Here are 13 sulfur vacancies. We want one whose defect formation energy comes to 1.636 eV, within 0.070 eV. Candidates are calculated one after another with PET-OMat-S+D3(BJ) in UPET.

The maximum shift of a host atom of every candidate is known from previous calculations. Here they are.

| candidate | crystal structure | defect | max. shift of a host atom (Å) |
|---|---|---|---|
| Rb4MoS4 | P-43m | S vacancy, cell of 35 atoms | 0.6 |
| Mg3CdS4 | Pm-3m | S vacancy (next to 6 Mg), cell of 31 atoms | 0.0 |
| MgZn2CdS4 | P3m1 | S vacancy (next to 1 Cd and 3 Zn), cell of 31 atoms | 0.9 |
| Ga2SeS | R3m | S vacancy, cell of 27 atoms | 0.3 |
| Sn3Se4S2 | P3m1 | S vacancy (site 1 of 2), cell of 35 atoms | 0.7 |
| Hf3Se5S | P3m1 | S vacancy, cell of 35 atoms | 0.1 |
| WSeS | P-3m1 | S vacancy, cell of 23 atoms | 0.0 |
| Li5CuSO2 | P4/mmm | S vacancy, cell of 35 atoms | 0.1 |
| Sr2MgB2S6 | C2/m | S vacancy (3-fold site), cell of 32 atoms | 0.6 |
| Zn3CdS4 | P3m1 | S vacancy (site 1 of 4), cell of 31 atoms | 0.7 |
| Mo4TeSe4S3 | Pm | S vacancy (site 3 of 3), cell of 23 atoms | 0.1 |
| HfS2 | – | S vacancy, sheet, cell of 35 atoms | 0.4 |
| W3MoSeS7 | P3m1 | S vacancy (site 7 of 7), cell of 47 atoms | 0.1 |

For sulfur vacancies, the maximum shift of a host atom and the defect formation energy tend to move in opposite directions. Earlier results show that a larger maximum shift of a host atom mostly means a lower defect formation energy. The search follows that hint.

1. The first calculation is for the S vacancy in WSeS. It yields 3.839 eV.
2. The result is too high. The next pick is the S vacancy in Sn3Se4S2, with a larger maximum shift of a host atom of 0.7 Å. It returns 1.628 eV.

With 1.628 eV, the S vacancy in Sn3Se4S2 is the crystal we were looking for. It took two runs to find it.